## Finding a target maximum zone-centre phonon frequency without LO shift among crystals that contain selenium

Target: maximum zone-centre phonon frequency without LO shift equal to 520 cm⁻¹ within 8 cm⁻¹, among 10 crystals that contain selenium. Method MACE-MPA-0, code MACE 0.3.16, one candidate per run.

For reference, here is the mean nearest-neighbour distance of every candidate, taken from earlier calculations:

| candidate | structure | mean nearest-neighbour distance (Å) |
|---|---|---|
| BaTiSe3 | P4mm | 2.658 |
| Zr2MnCoSe2 | R3m | 2.534 |
| Zr2HfSe6 | Immm | 2.775 |
| ZrTi3Se8 | Cmmm | 2.521 |
| TiSnAs2Se2 | Imm2 | 2.602 |
| CdSnPb2Se4 | R3m | 3.003 |
| SrCaPb2Se6 | I-42m | 2.766 |
| InCuSeS | Pmm2 | 2.413 |
| Sr2PtSeO6 | I4/m | 2.152 |
| ZnAu2SiSe2S2 | C2 | 2.312 |

In crystals that contain selenium, the mean nearest-neighbour distance and maximum zone-centre phonon frequency without LO shift have mostly moved in opposite directions in earlier results: a larger mean nearest-neighbour distance, a lower maximum zone-centre phonon frequency without LO shift. That is used to pick the next candidate.

Starting with SrCaPb2Se6, the maximum zone-centre phonon frequency without LO shift comes out as 262 cm⁻¹.

The result is too low. Sr2PtSeO6, whose mean nearest-neighbour distance is 2.152 Å and so smaller, gives 521 cm⁻¹.

This crystal meets the target within the tolerance. Total: two runs.